At which biaxial strain in the (001) plane does the effective hole mass of SiGeO4 (P-42_1m) come to 1.286 mₑ, within 0.006 mₑ? To answer this, AM05 calculations are run in VASP at several settings. Before these calculations, the structures had been relaxed with a different method, r2SCAN. The set of settings for which runs can be carried out is fixed to -0.8, 0, +0.8 and +1.6 %.

Starting at +0.8 %, the calculation returns 1.297 mₑ. The value is too high. Since one run alone does not tell which direction lowers it, a second run follows at −0.8 %, giving 1.241 mₑ. The runs at −0.8 % and +0.8 % bracket the target. A run at 0 %, which lies between them, gives 1.269 mₑ. The target of 1.286 mₑ lies between the results for 0 % and +0.8 %, which are neighbouring settings, but neither result is within the tolerance. The closest is +0.8 %, with 1.297 mₑ. A straight line between the two results reaches the target at about +0.49 %.